Calculations with PBE in GPAW were run to find the share of Al replaced by Ga that brings the maximum atomic spin moment of TiAl3O6 (R3) to 0.70 μB, within 0.01 μB. Geometries come from an earlier relaxation with PBEsol. For this search, the permitted settings are 0, 33.3, 66.7 and 100 % and no others.

Starting at 0 %, the calculation yields 0.78 μB. Because the opening run already used the outermost setting and came out too high, the search could move in one direction only. The next run used 66.7 %, with the result 0.76 μB.

At 100 %, beyond the last setting in the same direction, the result is 0.70 μB. Since the result falls within the tolerance of the target, the search ends.

Listed in the following table are all runs, in the order they were made.

| share replaced (%) | max. spin moment of an atom (μB) |
|---|---|
| 0 | 0.78 |
| 66.7 | 0.76 |
| 100 | 0.70 |